Among 10 crystals of the NiAs type that contain tellurium, the aim is to find one with a density of 12.0 g/cm³, within 0.1 g/cm³, calculating one candidate at a time with SevenNet-l3i5 in SevenNet. For all candidates, the known mean atomic mass is given in the following table.

| candidate | mean atomic mass (u) |
|---|---|
| NiTe | 93 |
| FeTe | 92 |
| CrTe | 90 |
| MgTe | 76 |
| ZrTe | 109 |
| CdTe | 120 |
| PdTe | 117 |
| CoTe | 93 |
| ZnTe | 96 |
| PtTe | 161 |

Among crystals of the NiAs type that contain tellurium, a higher mean atomic mass has mostly gone with a higher density in earlier results, and the choice of candidates follows this.

First, MgTe is calculated, giving a density of 4.7 g/cm³. Since the value is too low, a crystal with a higher mean atomic mass is chosen next. This is PtTe, with 161 u, and it gives 12.0 g/cm³. With this result inside the tolerance, the search among crystals ends after two runs.